One candidate at a time, the volume per atom of 9 crystals of three elements is calculated with revPBE in SIESTA until one comes to 12.12 Å³ within 0.50 Å³. The candidates are listed below with their mean atomic mass, which is already known.

| candidate | structure | mean atomic mass (u) |
|---|---|---|
| Zn2PbAs | Pm | 103.2 |
| NbSF2 | P4/mmm | 40.7 |
| Cu2PbO2 | C2/c | 73.3 |
| WMoO6 | P4mm | 47.0 |
| ZrSiC2 | P6_3mc | 35.8 |
| FeNiO3 | R32 | 32.5 |
| Nb2Si3C5 | R3m | 33.0 |
| ZrSiO4 | Cmmm | 30.6 |
| Hg6TeS5 | P3m1 | 124.3 |

The choice is guided by earlier results for crystals of three elements: where the mean atomic mass is higher, the volume per atom is mostly larger too. Candidate one is ZrSiC2: 13.68 Å³. Too high, so the search moves to a lower mean atomic mass and takes ZrSiO4, with 30.6 u. The result is 10.70 Å³. The last result is too low, so a crystal with a higher mean atomic mass comes next: Nb2Si3C5, at 33.0 u. It gives 12.27 Å³. This crystal is the one sought, and the search ends.